Out of 12 bismuth-doped crystals, I looked for one with a change in volume per atom of 4.59 %, within 0.20 %. Each candidate was calculated in turn using SevenNet-0 in SevenNet. The following table shows the distance to the site's neighbours of each candidate, which was obtained in earlier calculations.

```
candidate   crystal structure                      defect  mean distance to neighbours (Å)
Mg2HgSeS2                P3m1  Bi-doped, cell of 24 atoms                           2.7926
Ba2TiRuO6              P4/mmm  Bi-doped, cell of 40 atoms                           2.2421
Zr2Hf2C3N                R-3m  Bi-doped, cell of 32 atoms                           2.4965
ZnCd3Se2S2               P3m1  Bi-doped, cell of 32 atoms                           2.7886
MgCdTe2                 P-4m2  Bi-doped, cell of 32 atoms                           2.8596
Re3MoTe4S4                R3m  Bi-doped, cell of 48 atoms                           2.8018
MoSiC2                    R3m  Bi-doped, cell of 28 atoms                           2.3510
In2S3                    R-3c  Bi-doped, cell of 40 atoms                           2.7866
Si6Ge5Sn                   Cm  Bi-doped, cell of 24 atoms                           2.7213
LiNbO3                    R3c  Bi-doped, cell of 40 atoms                           2.3756
Sn3PbTe4                 Cmmm  Bi-doped, cell of 32 atoms                           3.1806
Na5Li3                  Im-3m  Bi-doped, cell of 32 atoms                           3.2891
```

Among bismuth-doped crystals, previous results show that the change in volume per atom is mostly smaller where the distance to the site's neighbours is larger, so the choice was guided by the distance to the site's neighbours.

I began with Bi-doped Ba2TiRuO6, which gives 4.83 %. Since the result is too high, I moved to Bi-doped MoSiC2, whose distance to the site's neighbours is larger at 2.3510 Å, and this gives 4.83 %. The value is above the target, so the next candidate has a larger distance to the site's neighbours. This is Bi-doped LiNbO3 (2.3756 Å), which gives 4.68 %. Since this is within the tolerance, the search ended here with the crystal that was being looked for, having needed three runs.